# Searching crystals of space group R-3m for a given density

One of 11 crystals of space group R-3m is to be found whose density is 2.9 g/cm³, to within 0.2 g/cm³. r2SCAN+rVV10 calculations in the unnamed plane-wave code treat one candidate at a time.

Each candidate's mean atomic mass, known in advance, is given below.

| candidate | mean atomic mass (u) |
|---|---|
| PbAs2Te2O2 | 92.03 |
| Ta2Al3Co | 83.63 |
| Y3AlN4 | 43.72 |
| Ga2TeSe2 | 85.00 |
| NiAgO2 | 49.64 |
| Ga2GeTe4 | 103.21 |
| InPd | 110.62 |
| AlSiTe | 60.89 |
| Pb2TeSe | 155.24 |
| TiS2 | 37.33 |
| Pb2SeS | 131.36 |

The choice uses a trend from earlier results for crystals of space group R-3m: where the mean atomic mass is higher, the density is mostly higher.

1. The first candidate is NiAgO2. Its density comes out as 7.4 g/cm³.
2. To lower the result, the next crystal has a lower mean atomic mass: TiS2, 37.33 u, giving 2.9 g/cm³.

That is the crystal we were looking for, found after two runs.